For Te (P3_221), the share of Te replaced by Se is sought at which the lattice parameter c comes to 5.1070 Å, with a tolerance of 0.0400 Å. Each run uses PBE+D3(BJ) as implemented in VASP 6.6.1. The available runs are restricted to the settings 0, 33.3, 66.7, 83.3 and 100 %.

A first calculation at 83.3 % gives 5.2701 Å.

As the value is too high and its dependence on the setting is not yet known, the next run is placed at 33.3 %. It gives 5.6876 Å.

The direction of the last step was wrong. A run at 100 %, on the other side, gives 5.1329 Å.

The value is within the tolerance of the target, so the search stops here, after three runs in total.